# Crystals of space group P-42m: selection of a crystal with a given minimum direct gap

A crystal with a minimum direct gap of 1.94 eV, within a tolerance of 0.09 eV, is sought among 10 crystals of space group P-42m. Calculations are performed one crystal at a time, with PBEsol in SIESTA. The table below lists the volume per atom of the candidates, as determined in earlier calculations.

```
candidate   volume per atom (Å³)
Zr3HfO8                     11.1
Mg3Cd3P4                    22.6
Al2GaInN4                   11.9
HfTi3O8                      9.9
Y2GaInN4                    15.7
HfSn3O8                     11.4
ZnCdHg2Te4                  32.2
HfGe3O8                     10.0
Si14GeSn                    21.2
Al2InBN4                    10.3
```

For crystals of space group P-42m, earlier results indicate that the minimum direct gap is mostly smaller where the volume per atom is larger. The candidates are chosen on this basis. HfTi3O8 was calculated first and yielded 2.52 eV. Since the value was above the target, Al2GaInN4 was tried next, with a larger volume per atom of 11.9 Å³. The result was 1.97 eV. The target is met by Al2GaInN4, at 1.97 eV. The search required two runs.